## Finding the pressure that gave Y2CdSe4 (P3m1) a set volume per atom

Calculations with SevenNet-0 in SevenNet were used to find the pressure that brought the volume per atom of Y2CdSe4 (P3m1) to 34.13 Å³, within 0.06 Å³. Only the settings 0, 0.5, 1 and 1.5 GPa were available for runs.

Run 1 was made at 0 GPa and gave 34.55 Å³. Result too high. Because pressure lowers the volume per atom, the search moved to 0.5 GPa, which returned 34.11 Å³. The result lay within the tolerance, so the search stopped there. An interpolation between the runs put the exact value of 34.13 Å³ at about 0.477 GPa.